# Minimum direct gap of PbSe (rock salt) as a function of biaxial strain in the (001) plane

At which biaxial strain in the (001) plane does the minimum direct gap of PbSe (rock salt) reach 0.714 eV, within 0.005 eV? Calculations with r2SCAN in GPAW answer this. Calculations can be done for 0, +0.75, +1.5 and +2.25 % and for no other setting.

The first run, at 0 %, gives 0.609 eV.

The first run at an extreme setting gave a value that was too low. This leaves settings on one side only. We therefore try +0.75 %. The result is 0.650 eV.

The last two runs, joined by a straight line, hit the target near +1.92 %. The closest available setting is +2.25 %, which gives 0.712 eV.

The tolerance is met, so the search ends. It took three runs in total.